This entry records a search for the pressure at which Cu3Au (Cu3Au type) attains a change in volume per atom of -9.2 % to within 0.3 %, using r2SCAN in the unnamed plane-wave code. Calculations for this entry are available only at 5, 10, 15 and 20 GPa.

At 10 GPa, the starting point, the calculation yields -5.3 %. The result is above what is sought. To learn which way the setting should change, a second calculation is done at 15 GPa, which gives -7.3 %. Taking a straight line through the previous two runs, the target falls at about 19.8 GPa, and the closest setting that can be used, 20 GPa, produces -9.2 %. The result lies within the allowed deviation from the target, so the search ends after three runs.